The aim is to find the strain along [1-100] under uniaxial stress at which the mean nearest-neighbour distance of AlGaInSb3 (P3m1) comes to 2.6691 Å, within 0.0005 Å, using PET-MAD-S 1.6+D3(BJ) calculations in UPET. Calculations can be carried out only at the following settings: -2, -1, 0, +1 and +2 %.

A first run at 0 % yields 2.6759 Å. So far the result is too high, and stretching a crystal usually moves its atoms apart. This points to −2 % as the next setting, which yields 2.6693 Å. That result lies within the tolerance, so the search stops here after two runs.